We look for the share of Se replaced by S that brings the electronic permittivity of BeSe (zinc blende) to 5.448, allowing a tolerance of 0.040. The calculations use PBE in VASP 6.6.1. Since calculations could be done at 0, 25, 50, 75 and 100 % only, the question must be answered among these values.

We begin at 100 % and obtain 5.261. Starting from the end of the range gave a value that was too low. That leaves settings on one side only. With 50 % the result is 5.650. From a straight line through the two latest points, the target should lie at roughly 76 %. A run at 75 %, the nearest setting to this, yields 5.458. This lies within the tolerance, so 5.448 counts as reached after three runs in total.